This memo describes a search for the biaxial strain in its plane at which MoTe2 (single layer) has a work function of 4.62 eV, within 0.02 eV. Each run is a calculation with PBEsol in GPAW 26.7.0. The available settings are limited to -3, -1.5, 0, +1.5 and +3 %, and no runs are possible between or beyond them.

The first run, at 0 %, gives 4.53 eV. The result is too low. To see which way to move, a second run is made at -1.5 %, giving 4.44 eV. A straight line through the last two runs reaches the target at about +1.5 %. The nearest available setting is +1.5 %, which gives 4.62 eV. That result is close enough to 4.62 eV, and the search stops.